The question: at which biaxial strain in the (0001) plane does the in-plane stress of K2NaCl3 (P-3m1) reach 0.364 GPa, within 0.070 GPa? Calculations with SevenNet-l3i5 in SevenNet answer it. Only the settings -2.4, -1.2, +1.2 and +2.4 % are open to us.

The first run, at +2.4 %, gives 0.653 GPa. So far the value is too high. We know that more stretching needs more tensile stress. The search therefore moves to +1.2 %. The result is 0.340 GPa. That result is close enough to the target of 0.364 GPa. The search stops here.